At which pressure does the lattice parameter a of K2MgCrF6 (I4/mmm) come to 5.58 Å, to within 0.01 Å? Calculations with PBE in GPAW are used to answer this. Calculations are available only at the following settings: 0, 2.5, 5 and 10 GPa.

The initial setting is 0 GPa, and the corresponding result is 5.68 Å. So far the result is too high. It is known that pressure usually shortens the lattice parameters. The search therefore moves to 2.5 GPa, which yields 5.63 Å. Linear estimation from the two latest results suggests a setting of about 5.0 GPa. The nearest one available, 5 GPa, returns 5.58 Å. The deviation from the target is within the tolerance, and the search stops here.